The aim is to find the biaxial strain in the (0001) plane that gives AlInFe2Co4 (R-3m) a mean nearest-neighbour distance of 2.4061 Å, within 0.0020 Å. This is worked out with a series of calculations using PBEsol in the unnamed code. The choice is limited to the settings that can actually be calculated, namely 0, +1.2, +2.4 and +3.6 %.

To begin with, a run at 0 % gives 2.4101 Å. The opening run sat at one end of the range of settings, and its value was too high. With only one direction left to explore, we move to +2.4 %, which produces 2.3949 Å. Since the runs at 0 % and +2.4 % bracket the target, we try +1.2 %, which lies between them, and get 2.4025 Å. The target of 2.4061 Å turns out to lie in a gap between two neighbouring settings, 0 % and +1.2 %. Neither result is within the tolerance, so no setting qualifies. The closer one is +1.2 %, with 2.4025 Å, and a straight-line estimate between them places the target at about +0.6 %.